The aim was to find the biaxial strain in the (0001) plane at which the mean nearest-neighbour distance of HfRhGe (P-62m) reached 2.588 Å, within 0.002 Å. Calculations with PBEsol in GPAW 26.7.0 were used. Runs were possible only at -2, -1, 0, +1 and +2 %.

The search started at 0 %, which gave 2.599 Å.

The last value came out too high. As stretching a crystal usually moves its atoms apart, the appropriate side was clear, and -1 % produced 2.588 Å.

This was within the tolerance, and the search for 2.588 Å ended after two runs.